To find out which pressure brought the density of Nb (bcc) to 8.818 g/cm³ (within 0.030 g/cm³), I did a series of calculations in the unnamed code with r2SCAN. I was limited to runs at 0, 3, 6 and 12 GPa, so no intermediate settings were tried.

The starting point was 12 GPa, and the run there gave 9.078 g/cm³.
The result so far was too high, and pressure raises the density. That pointed to 6 GPa as the next setting, which gave 8.823 g/cm³.
Since that was close enough to 8.818 g/cm³, no further runs were needed.